Finding the pressure that gives AlInAsP (Pmm2) a specified lattice parameter c

The task is to find the pressure at which the lattice parameter c of AlInAsP (Pmm2) reaches 5.7350 Å, within 0.0020 Å. This is answered by calculations with PET-OMat-S+D3(BJ) in UPET. Only the settings 0, 0.5, 1 and 1.5 GPa are available for the runs.

The search begins at 1 GPa, where the result is 5.7485 Å. With the value too high, the choice of the next setting follows from physics: pressure usually shortens the lattice parameters. The run at 1.5 GPa gives 5.7342 Å. The target is thus met within the tolerance, and the search concludes after two runs. If interpolated between the runs, the setting for exactly 5.7350 Å is about 1.472 GPa.